The pressure required for HfMoN2 (P-6m2) to have a density of 11.961 g/cm³, within a tolerance of 0.020 g/cm³, is found through a series of PBEsol calculations in VASP. Runs can be carried out at 0, 3, 6, 9 and 12 GPa, and at no other setting.

A first calculation at 12 GPa yields 12.156 g/cm³. The value obtained so far is too high. Since pressure raises the density, the next run uses 9 GPa, which gives 12.053 g/cm³. The last two runs, joined by a straight line, point to roughly 6.3 GPa. At 6 GPa, the closest setting that can be used, the result is 11.949 g/cm³. The setting 6 GPa satisfies the target, giving 11.949 g/cm³. In total, three runs were made.

The runs are summarized below in the sequence in which they were made.

```
pressure (GPa)  density (g/cm³)
12                       12.156
9                        12.053
6                        11.949
```